## What strain along [001] under uniaxial stress gives HfO2 (P4_2/nmc) the minimum direct gap we want?

We want the strain along [001] under uniaxial stress at which HfO2 (P4_2/nmc) has a minimum direct gap of 6.169 eV, to within 0.005 eV, and we find it with G0W0@PBE calculations in VASP 6.6.1. The crystal structures were relaxed beforehand with PBEsol, a different method from the one used for these values. The possible settings are -1, 0, +1 and +2 %. Runs at other values are not an option.

At 0 %, the first calculation comes out at 6.253 eV.
That is too high, and a single run does not show which way to go, so the next run is at +1 %. It gives 6.259 eV.
Moving that way took the value away from the target. On the other side, at -1 %, the run gives 6.168 eV.
This is close enough to the target of 6.169 eV, and the search stops.